Screening crystals that contain ruthenium for a target density of states near the Fermi level

Goal: find a crystal among 9 crystals that contain ruthenium with a density of states near the Fermi level of 0.38 states/eV per atom ± 0.02 states/eV per atom. Each candidate gets its own r2SCAN+rVV10 run in VASP. The geometries used here were relaxed with PBEsol first.

The candidates, with their mean atomic mass, which is known already:

| candidate | mean atomic mass (u) |
|---|---|
| NiRuSi4 (R-3m) | 45 |
| Ru2SiO (P-6m2) | 62 |
| RuB2 (P6_3/mmc) | 41 |
| Ir2RuW (Pmm2) | 167 |
| NbAl2Ru (I-4m2) | 62 |
| Ca2TiRuO6 (P4/mmm) | 33 |
| NiPtRu2 (P4/mmm) | 114 |
| CoRuSi4 (P4/mmm) | 45 |
| LaScRuBiO6 (R3) | 59 |

Past results on crystals that contain ruthenium point one way. A higher mean atomic mass usually comes with a higher density of states near the Fermi level, and that helps decide what to try.

1. Ca2TiRuO6 goes first and comes out at 0.15 states/eV per atom.
2. That's too low, so next is a crystal with a higher mean atomic mass: LaScRuBiO6, at 59 u. It gives 0.39 states/eV per atom.

That matches the target of 0.38 states/eV per atom, and the search is done after two runs.